**Locating a target ionisation energy within films that contain magnesium**

Objective: identify which of 10 films that contain magnesium has an ionisation energy of 5.2 eV, within 0.1 eV. The ionisation energy is calculated for one candidate at a time with PBEsol in VASP 6.6.1. Table: band gap of each candidate, taken from earlier calculations.

```
candidate          crystal structure                     film  band gap (eV)
Mg3TeSeS(11-20)                 P3m1                    4.2 Å          2.980
MgSiN2(110)                        –  10 Å, Mg at the surface          2.632
Mg2Cd2HgS5(11-20)                R3m                    6.1 Å          1.895
MgCd2Se3(100)                  I-4m2                   10.7 Å          1.599
MgZn2Te2Se(010)                 Imm2                    8.6 Å          1.491
MgS(001)                   rock salt                   10.4 Å          2.893
LiMgN(001)                      Pnma                    7.5 Å          0.155
MgHg2Te3(100)                  I-4m2                    9.2 Å          1.014
Mg3Zn2HgO6(100)                   C2                   14.7 Å          1.179
Mg2Sn(111)              antifluorite                    7.8 Å          0.445
```

Selection rule, valid for films that contain magnesium: a larger band gap mostly indicates a higher ionisation energy, according to earlier results.

1. Candidate 1: MgCd2Se3(100). Calculated ionisation energy: 5.8 eV.
2. Since the value exceeds the target, the search moves to a smaller band gap. MgHg2Te3(100), at 1.014 eV, gives 5.2 eV.

The value lies within the tolerance around the target of 5.2 eV, so this crystal is the one sought.